Share of Au replaced by Cu and the mean nearest-neighbour distance of ScAu (CsCl type)

For ScAu (CsCl type), the share of Au replaced by Cu is sought that gives a mean nearest-neighbour distance of 2.87 Å to within 0.01 Å. Each setting is evaluated with r2SCAN in GPAW. Calculations are available only at 0, 25, 50, 75 and 100 %, so the question can be answered only for these settings.

Starting at 100 %, the calculation returns 2.81 Å. Because the opening run at the extreme end of the range already produced a value below the target, the search could move in one direction only. At 50 % the result was 2.88 Å. With this value inside the tolerance, no further runs are needed. By interpolation between the runs, the value of exactly 2.87 Å corresponds to about 57.1 %.